Finding the biaxial strain in the (001) plane that gives LaTiAlPbO6 (P4_2/mmc) a desired volume per atom

To find out which biaxial strain in the (001) plane gives LaTiAlPbO6 (P4_2/mmc) a volume per atom of 11.15 Å³, within 0.02 Å³, we carry out a series of PBEsol calculations in VASP. Calculations are available only at the following settings: -3, -2, -1 and 0 %.

Starting at 0 %, the result is 11.41 Å³. With the result too high, we can rely on a simple physical fact: stretching a crystal usually gives it more volume. The setting that this suggests next is -1 %, and it gives 11.27 Å³. A straight line through the last two runs reaches the target at about -1.9 %. The nearest available setting is -2 %, which gives 11.14 Å³. The result lies within the tolerance of the target value, so no further runs are needed.